We look for a mean nearest-neighbour distance of 2.07 Å, within 0.03 Å, among 10 crystals of space group C2/m. One crystal is calculated at a time. The method is SevenNet-l3i5, and the program is SevenNet. For every candidate, the mean atomic mass is already available. The list follows.

| candidate | mean atomic mass (u) |
|---|---|
| Mg3CdF8 | 28 |
| Ga3InN4 | 48 |
| HfTa2C3 | 96 |
| Co5Rh | 66 |
| Cd4SeS3 | 78 |
| GePb5Se2S4 | 116 |
| AuPd2Pt12 | 183 |
| Nb6C5 | 56 |
| Al10GaInN12 | 26 |
| HfTi3S2O6 | 40 |

Among crystals of space group C2/m, a higher mean atomic mass usually goes with a larger mean nearest-neighbour distance. The search uses this to pick the next candidate. The search starts with GePb5Se2S4. The result is 2.93 Å. The result is above the target. The next candidate should have a lower mean atomic mass. That is Al10GaInN12, at 26 u, which gives 2.00 Å. By a straight line through the last two results, the target lies near a mean atomic mass of 33 u. The next candidate is Mg3CdF8, with 28 u. It gives 2.03 Å. The value is too low. The next crystal, Ga3InN4, has a higher mean atomic mass of 48 u. The result is 2.08 Å. The search is complete after four runs. This crystal meets the target.